Among 12 crystals that contain platinum, one with a maximum atomic spin moment within 0.050 μB of 1.817 μB is sought. Calculations are performed with vdW-DF-cx in SIESTA for a single candidate at a time. The calculations were performed on structures that had been relaxed with PBEsol beforehand.

The density of states near the Fermi level of each candidate is known from earlier calculations and is listed below.

```
candidate           DOS within 0.2 eV of the Fermi level (states/eV per atom)
CoNiPt2 (Cmmm)                                                           1.29
Fe6PdPt (P4/mmm)                                                         1.12
MnPtTe2 (Pmma)                                                           0.68
Fe2NiPt2 (I4mm)                                                          0.92
Fe6CuPt (P4/mmm)                                                         1.18
FePt3 (Cu3Au type)                                                       1.11
Fe3Pt (Cu3Au type)                                                       1.15
Fe4Co2NiPt (Cmmm)                                                        1.07
Fe6AgPt (P4/mmm)                                                         1.04
FeNiPdPt (P4/mmm)                                                        0.90
CoNiPt (Imm2)                                                            0.95
Fe2NiPt (R-3m)                                                           0.88
```

Since earlier results for crystals that contain platinum show a smaller maximum atomic spin moment mostly where the density of states near the Fermi level is higher, the candidates are chosen with this in view.

The first calculation, for Fe6AgPt, gives 2.617 μB. Since the result is too high, the search moves to a higher density of states near the Fermi level. The candidate CoNiPt2, whose density of states near the Fermi level is 1.29 states/eV per atom, gives 1.785 μB. This result matches the target within the tolerance, so the crystal is the one being looked for. The search required two runs.